### Tuning the minimum direct gap of Sc3AlIn2N6 (P3m1) by biaxial strain in the (0001) plane

To determine the biaxial strain in the (0001) plane that gives Sc3AlIn2N6 (P3m1) a minimum direct gap of 1.21 eV (within 0.01 eV), I performed calculations with PBE in GPAW 26.7.0. I did not relax the structures with the method used for the properties but beforehand, with PBEsol. Calculations are available only at the following settings: -0.75, 0, +0.75 and +1.5 %.

The run at +1.5 %, with which I began, gives 1.37 eV. I began at one end of the range of settings, and the result there was too high. All remaining candidates lie on the opposite side, so the second run uses 0 %. It gives 1.27 eV.

A straight line through the last two runs reaches the target at about -0.90 %. The nearest available setting is -0.75 %, and there I obtain 1.21 eV. This meets the target of 1.21 eV within the tolerance, which concludes the search.